We look for the share of Ge replaced by C that brings the density of Si8Ge3Sn (Cm) to 3.46 g/cm³, within 0.01 g/cm³, calculating each setting with PBE in the unnamed code. Only the settings 0, 33.3, 66.7 and 100 % are available, so the search is limited to these values.

At 66.7 %, the first result is 3.42 g/cm³.

Since the value is too low and one run cannot tell the direction, we also run at 33.3 %. The result is 3.46 g/cm³.

The result matches the target within the tolerance, so we stop here.